**Worked exercise: finding the thickness of a hydrogen-capped film with (11-20) faces that gives Ge (P6_3/mmc) a chosen electron affinity**

We want the thickness of a hydrogen-capped film with (11-20) faces at which Ge (P6_3/mmc) has an electron affinity of 3.10 eV. A deviation of up to 0.03 eV is acceptable. The calculations use PBE in SIESTA. Before these calculations, all structures had been relaxed with PBEsol. Only the settings 4, 6, 8 and 10 Å are available for the calculations.

Step 1: run at 8 Å. The value is 2.97 eV.

This is too low. One run alone does not tell us which way to go, so we try 10 Å. It gives 3.09 eV.

The tolerance is met. The search took two runs.